# Search among crystals of space group Pm for a target effective hole mass

To identify which of 9 crystals of space group Pm reaches an effective hole mass of 0.352 mₑ, within 0.010 mₑ, the candidates are calculated in turn with GLLB-SC in GPAW 26.7.0. Prior to these calculations, the structures had been relaxed with r2SCAN+rVV10.

For each candidate, the band gap from earlier calculations is shown in the table.

| candidate | band gap (eV) |
|---|---|
| Ge4Te2SeS | 0.81 |
| Ge3SnTeSe3 | 0.98 |
| Sn4Se3S | 1.15 |
| Ge4Te3S | 0.33 |
| Ge4Se3S | 1.63 |
| Ge2Sn2Te3Se | 0.70 |
| Ge3PbSe4 | 1.34 |
| Sn4Te2SeS | 0.93 |
| GeSnSeS | 1.13 |

The choice is guided by earlier results for crystals of space group Pm, in which those with a larger band gap mostly have a larger effective hole mass.

The search starts with Ge4Se3S, giving 1.251 mₑ.

The value lies above the target. The next candidate, Ge2Sn2Te3Se, has a smaller band gap (0.70 eV) and yields 0.354 mₑ.

The target is met by this crystal, so no further candidates are examined.